At which biaxial strain in the (10-10) plane does the maximum zone-centre phonon frequency without LO shift of Si3Ge (P3m1) come to 512 cm⁻¹, within 2 cm⁻¹? To answer this, Tersoff calculations are run in LAMMPS 22 Jul 2025 at several settings. Only the settings -2, -1, 0, +1 and +2 % can be computed.

A first run is made at 0 %. It gives 518 cm⁻¹. The value is too high. Since one run alone does not tell which direction lowers it, a second run follows at +1 %, giving 511 cm⁻¹. That is close enough to the target of 512 cm⁻¹, and the search stops after two runs. Interpolating the results gives about +0.86 % as the setting where exactly 512 cm⁻¹ would be reached.